At what biaxial strain in the (0001) plane does GaInP2 (P3m1) have an in-plane stress of 2.3 GPa, within 0.2 GPa? This is determined by calculation, using PBE+D3 in CP2K. Runs are limited to -1.6, -0.8, +0.8 and +1.6 %, and no intermediate settings are available.

The initial run was made at −0.8 % and gave −1.2 GPa. It is known that more stretching needs more tensile stress. As the present value is too low, the next run uses +0.8 %, which returns 1.2 GPa. On a linear estimate the target lies at roughly +1.53 %, so the next run was at +1.6 %. It gives 2.3 GPa. The result is within tolerance of the target of 2.3 GPa, and the search closes here.

For reference, all runs are tabulated below in chronological order.

\begin{tabular}{lr}
\hline
strain (\%) & in-plane stress (GPa) \\
\hline
-0.8 & -1.2 \\
0.8 & 1.2 \\
1.6 & 2.3 \\
\hline
\end{tabular}